# Screening sulfur-doped crystals that contain phosphorus for a target change in volume per atom

Out of 12 sulfur-doped crystals that contain phosphorus, one is sought whose change in volume per atom equals -1.3 % within 0.1 %. The change in volume per atom is computed candidate by candidate with PBEsol in Quantum ESPRESSO 7.5.

Previous calculations have determined the distance to the site's neighbours of all candidates. The table gives these results.

<table>
<tr><th>candidate</th><th>crystal structure</th><th>defect</th><th>mean distance to neighbours (Å)</th></tr>
<tr><td>Ga2InAsP2</td><td>P3m1</td><td>S-doped, cell of 24 atoms</td><td>2.50</td></tr>
<tr><td>Ga3As2P</td><td>Pmm2</td><td>S-doped, cell of 24 atoms</td><td>2.46</td></tr>
<tr><td>Al4As3P</td><td>Pmm2</td><td>S-doped, −2.4% biaxial strain in the (001) plane, cell of 32 atoms</td><td>2.42</td></tr>
<tr><td>B5As2P3</td><td>Imm2</td><td>S-doped, cell of 30 atoms</td><td>2.00</td></tr>
<tr><td>GaIn5As5P</td><td>P3m1</td><td>S-doped, cell of 36 atoms</td><td>2.63</td></tr>
<tr><td>TaNb5As3P3</td><td>C2</td><td>S-doped, cell of 36 atoms</td><td>2.54</td></tr>
<tr><td>GaIn2P3</td><td>I-4m2</td><td>S-doped, cell of 30 atoms</td><td>2.60</td></tr>
<tr><td>GaInP2</td><td>P-4m2</td><td>S-doped, cell of 32 atoms</td><td>2.54</td></tr>
<tr><td>AlInP2</td><td>P3m1</td><td>S-doped, cell of 36 atoms</td><td>2.53</td></tr>
<tr><td>In2Pd3PCl</td><td>R3m</td><td>S-doped, cell of 28 atoms</td><td>2.30</td></tr>
<tr><td>In3As2P</td><td>P3m1</td><td>S-doped, cell of 24 atoms</td><td>2.66</td></tr>
<tr><td>B3As2P</td><td>Imm2</td><td>S-doped, cell of 30 atoms</td><td>2.00</td></tr>
</table>

For sulfur-doped crystals that contain phosphorus, those with a larger distance to the site's neighbours have mostly shown a larger change in volume per atom in earlier results. The choice of the next candidate follows this pattern.

S-doped Ga2InAsP2 is calculated first. The result is 1.2 %. Since the result is too high, a candidate with a smaller distance to the site's neighbours is chosen. S-doped B3As2P has a distance to the site's neighbours of 2.00 Å and gives -1.3 %. This is the crystal that was looked for. No further candidate needs to be examined.